To find which of 11 crystals that contain rubidium reaches a bulk modulus of 29.95 GPa (within 1.00 GPa), I ran PBE in SIESTA on one candidate after another. Earlier calculations give the formation energy of each candidate, listed in the table below.

<table>
<tr><th>candidate</th><th>structure</th><th>formation energy (eV/atom)</th></tr>
<tr><td>RbLaSeO</td><td>Pmm2</td><td>-2.088</td></tr>
<tr><td>RbNaH2O2</td><td>Pm</td><td>-1.334</td></tr>
<tr><td>RbLiS</td><td>P6_3/mmc</td><td>-1.254</td></tr>
<tr><td>Rb2MoO4</td><td>spinel</td><td>-2.153</td></tr>
<tr><td>RbF</td><td>zinc blende</td><td>-2.759</td></tr>
<tr><td>Cs3Rb2I3Br2</td><td>I4/mmm</td><td>-2.017</td></tr>
<tr><td>RbKH2</td><td>R-3m</td><td>-0.306</td></tr>
<tr><td>RbK3H4</td><td>Pm-3m</td><td>-0.312</td></tr>
<tr><td>Rb5ICl4</td><td>P4/mmm</td><td>-1.978</td></tr>
<tr><td>RbF</td><td>CsCl type</td><td>-2.751</td></tr>
<tr><td>RbF</td><td>rock salt</td><td>-2.860</td></tr>
</table>

I chose the next candidate using a trend from earlier results: for crystals that contain rubidium, a higher formation energy mostly means a lower bulk modulus. First I calculated RbKH2 and got 13.00 GPa. To bring the value up, Cs3Rb2I3Br2 is chosen for its lower formation energy (-2.017 eV/atom). Result: 14.51 GPa. The value is too low, so RbF (rock salt) is tried next for its lower formation energy of -2.860 eV/atom. It gives 29.82 GPa. This crystal is the one I was searching for.